# Screening films that contain germanium for a crystal with a given ionisation energy

The task is to find, among 9 films that contain germanium, one whose ionisation energy is 9.51 eV, within 0.10 eV. Candidates are calculated one after another with HSE06@PBE in GPAW. All structures used here come from a prior relaxation with LDA.

We start from the band gap of each candidate, known from earlier calculations:

| candidate | crystal structure | film | band gap (eV) |
|---|---|---|---|
| SiGeN2O(100) | P2_1 | 19.1 Å | 4.75 |
| Ge5Te4S(010) | Cm | 6.1 Å | 0.75 |
| SiGeSnN4(010) | P2_1/m | 4.7 Å | 1.06 |
| SiGe(001) | Pmma | 22.0 Å, H-capped | 1.23 |
| GeO2(0001) | P3_221 | 9.4 Å | 4.90 |
| GeSnTe2(010) | Cm | 6.4 Å | 0.56 |
| SiGe4(100) | C2/m | 11.4 Å, H-capped | 1.63 |
| Zn2GeS4(101) | I-42m | 9.3 Å | 3.78 |
| MgGeO3(11-20) | R-3 | 7.4 Å | 4.54 |

We choose candidates with one rule in mind: in earlier results for films that contain germanium, those with a larger band gap mostly had a higher ionisation energy.

First up is SiGe(001), which gives 4.79 eV. Because the result is too low, GeO2(0001) is calculated next. Its band gap of 4.90 eV is larger, and it yields 9.48 eV. This is the crystal we were looking for, so the search ends here.